## Finding the share of Ti replaced by Cr at which TiN (rock salt) reaches the wanted net spin moment per atom

Using AM05 in SIESTA, I looked for the share of Ti replaced by Cr that brings the net spin moment per atom of TiN (rock salt) to 0.63 μB, to within 0.04 μB. The crystal structures were relaxed beforehand with a different method, r2SCAN. I should say that runs are possible at 25, 50, 75 and 100 % and at nothing in between.

Starting at 25 %, the result was 0.30 μB.
Next comes 75 %, with a result of 0.94 μB. The reason for this choice is that the first run, at an end of the available settings, gave a value that was too low, which leaves only one side open.
A linear estimate from the last two runs gives about 51 %. The next run was therefore at 50 %, the nearest available setting, with a result of 0.62 μB.
This result is close enough to 0.63 μB, so no further runs are needed. The search took three runs in total.

Here are all the runs described above, in the order I made them.

| share replaced (%) | net moment per atom (μB) |
|---|---|
| 25 | 0.30 |
| 75 | 0.94 |
| 50 | 0.62 |